### CdSe (wurtzite): finding the share of Cd replaced by Hg that gives a wanted density

The aim here is to find the share of Cd replaced by Hg at which CdSe (wurtzite) has a density of 5.76 g/cm³, to within 0.10 g/cm³. The runs were done with Stillinger-Weber in LAMMPS. Calculations are available only at the following settings: 0, 16.7, 66.7, 83.3 and 100 %.

The search begins at 83.3 %, which gives 7.83 g/cm³. The result lies above the target. To learn which way to move, a second run was made at 100 %, and it gives 8.25 g/cm³. From the last two runs, a linear estimate places the target at about 1 %. At 0 %, the closest available setting, the result is 5.74 g/cm³. That is close enough to the target of 5.76 g/cm³, and the search ends.